Setting the lattice parameter a of MgHgO2 (R-3m) by share of Mg replaced by Ca

For MgHgO2 (R-3m), the share of Mg replaced by Ca is sought that brings the lattice parameter a to 3.3448 Å, within 0.0200 Å, using HSE06 calculations in the unnamed code. Calculations are available only at 0, 33.3, 66.7 and 100 %.

The first run, at 100 %, gives 3.6025 Å. The opening run, at an extreme setting, gave too high a value. That leaves settings on a single side. Next is 66.7 %, with a result of 3.4750 Å. Drawing a straight line through the last two points puts the target near 33 %. At 33.3 %, the nearest available setting, the value is 3.3426 Å. The value falls within the tolerance, and no further runs are needed.